## Finding the biaxial strain in the (001) plane at which ZnO (rock salt) reaches a target density

In this section I look for the biaxial strain in the (001) plane that brings the density of ZnO (rock salt) to 6.507 g/cm³, within 0.010 g/cm³, with calculations done in Quantum ESPRESSO 7.5 at the PBE level. Only the settings 0, +1.5, +3 and +4.5 % were available for the runs.

At +1.5 %, the first calculation gives 6.582 g/cm³. Physics gives a clear hint here: stretching a crystal usually lowers its density. With the value too high, the next setting to try was +4.5 %, and it produced 6.411 g/cm³. A linear estimate from the last two runs puts the target near +2.8 %, so I chose the nearest available setting, +3 %, where the result is 6.500 g/cm³. This is close enough to the target of 6.507 g/cm³, so the search ended after three runs.